The task is to find, among 14 crystals that contain zirconium, one whose density is 7.39 g/cm³ within 0.20 g/cm³. Candidates are calculated one by one with PBE, using VASP.

Already available for all candidates is the mean atomic mass, listed in the following table.

```
candidate   structure  mean atomic mass (u)
ZrRuC           P-62m                    68
Zr3Mo3Bi2         R32                   122
Zr2Hf5N7         C2/m                    84
Ba3ZrSn2O9      P-3m1                    59
ZrTiPt2Si2     Pmn2_1                    98
Zr2Ti3N5         C2/m                    40
ZrHfTi2O8        P422                    41
Zr2SiPb        Pmn2_1                   104
ZrHfMn           Imma                   108
ZrSnPb2O6        I4mm                    72
Sr2ZrHfO6        P4mm                    54
ZrHf2MoN4        P4mm                    75
KZr2AlO6         Amm2                    34
CaZrSi2Sb2       Imm2                    72
```

For crystals that contain zirconium, earlier results link a higher mean atomic mass to a higher density in most cases. The choice of the next candidate follows this rule.

Calculated first, ZrHf2MoN4 has a density of 10.86 g/cm³. With the last value too high, Zr2Ti3N5 is taken next, as its mean atomic mass (40 u) is lower. The calculation yields 6.14 g/cm³. A linear estimate from the two latest results places the target near a mean atomic mass of 49 u. Among the remaining candidates, Sr2ZrHfO6 (54 u) is closest, and its result is 6.23 g/cm³. This is too low, so a crystal with a higher mean atomic mass comes next: ZrRuC, with 68 u. It gives 8.87 g/cm³. The linear estimate from the last two results is a mean atomic mass of about 60 u. Closest to this among those left is Ba3ZrSn2O9 at 59 u, giving 6.60 g/cm³. No further candidate remains whose mean atomic mass lies between 59 u and 68 u, the range in which the results so far and the rule of the search locate a crystal with 7.39 g/cm³. The best approach to it was made by Ba3ZrSn2O9, at 6.60 g/cm³, and the search is concluded.